Tuning In2SeS (single layer) to a chosen minimum direct gap by varying the biaxial strain in its plane

We want to find the biaxial strain in its plane that brings the minimum direct gap of In2SeS (single layer) to 1.4 eV, give or take 0.1 eV, using PBEsol in VASP 6.6.1. Runs can be done at -1.2, 0, +1.2 and +2.4 %, but not at any setting in between or beyond.

The search begins at +1.2 %, with a result of 1.6 eV. Since the result is too high and the direction is not yet known, we make a second run at 0 %. The result is 1.8 eV. A straight line through the last two runs reaches the target at about +2.4 %. The nearest available setting is +2.4 %, which gives 1.4 eV. That is close enough to the target of 1.4 eV, so the search ends after three runs.